This part of the data set records a search for the biaxial strain in its plane that brings the minimum optical phonon frequency of TaS2 (single layer) to 229.0 cm⁻¹, to within 1.0 cm⁻¹, using calculations with PBE in CP2K 2026.2. Calculations in this data set can be run only at -2.4, -1.2, 0, +1.2 and +2.4 %, and no intermediate settings are available.

At 0 %, the starting point, the calculation yields 218.2 cm⁻¹. The value is below the target. Since one run alone does not tell in which direction to go, a second one follows at +1.2 %, giving 211.5 cm⁻¹. A straight line through the last two runs reaches the target at about -1.9 %. The nearest available setting is -2.4 %, and the run there gives 228.6 cm⁻¹. The result falls within the tolerance around the target 229.0 cm⁻¹, which ended the search after three runs.